The aim is a band gap of 0.934 eV for SiC (zinc blende), within 0.020 eV. The biaxial strain in the (001) plane required is searched for with PBEsol in SIESTA 5.4.2. Calculations are available for 0, +1, +2 and +3 % only.

The search is started at 0 %, which gives 1.249 eV. A value that is too high was obtained in the first run, which used the extreme setting. Only one side is therefore left, and +2 % is run next, giving 0.934 eV. The target of 0.934 eV is met within the tolerance, and the search is stopped.